### Locating a desired value of volume per atom among crystals that contain indium

Which of 10 crystals that contain indium comes to a volume per atom of 27.26 Å³, within 0.60 Å³, was determined through successive PBE calculations in GPAW, one candidate per run. Each candidate's mean atomic mass, which is known in advance, appears in the following table.

```
candidate   structure  mean atomic mass (u)
Mn2ZnIn8Cu       P422                 96.45
NaLiIn2Te2      P-3m1                 85.80
InAlN2            R3m                 42.45
In2BAs2P        I-4m2                 70.21
Sc2InN3        I4/mmm                 41.13
InBN2            P3m1                 38.41
InBAsP            R3m                 57.88
InCu2Ag         P-6m2                 87.45
InBAs2          P-4m2                 68.87
LuInAg2       Heusler                126.38
```

In earlier results for crystals that contain indium, the mean atomic mass and the volume per atom mostly rise together, and this relation guided which candidate came next.

1. A calculation for InBAsP, the first candidate, yields 19.62 Å³.
2. The result lies below the target, and the search moves to a higher mean atomic mass. For NaLiIn2Te2 (85.80 u) the calculation yields 30.18 Å³.
3. From the last two results, a linear estimate points to a mean atomic mass of about 78.08 u. Among the crystals not yet calculated, In2BAs2P lies nearest, at 70.21 u, and gives 22.66 Å³.

The search ended without a match. Taken together, the results and the rule that guided the search place the sought crystal at a mean atomic mass between 70.21 u and 85.80 u, yet none of the remaining candidates falls within that interval. The closest value obtained was that of NaLiIn2Te2, at 30.18 Å³.